The question was at which biaxial strain in the (0001) plane the mean nearest-neighbour distance of Al2S3 (R-3c) reached 2.3980 Å, within 0.0040 Å. It was answered with PET-MAD-S 1.6 calculations in UPET. Runs were available for -3, -1.5, 0, +1.5 and +3 %, and only for these.

The first run, at 0 %, gave 2.3794 Å.

+1.5 % was run next and gave 2.3989 Å. It lay on the side indicated by physics, since stretching a crystal usually moves its atoms apart and the value so far had been too low.

This lay close enough to 2.3980 Å, and the search was ended after two runs.